We search for the biaxial strain in the (100) plane that brings the density of In3AsP2 (I-4m2) to 4.790 g/cm³ within 0.010 g/cm³, using PET-OMat-S in UPET. Runs are available at -1.6, -0.8, 0, +0.8 and +1.6 % and at no other setting.

The search begins at -0.8 %, which gives 4.899 g/cm³.

It is known that stretching a crystal usually lowers its density. As the present result is too high, the search continues with +0.8 % and finds 4.793 g/cm³.

The value is close enough to the target, so the search concludes after two runs.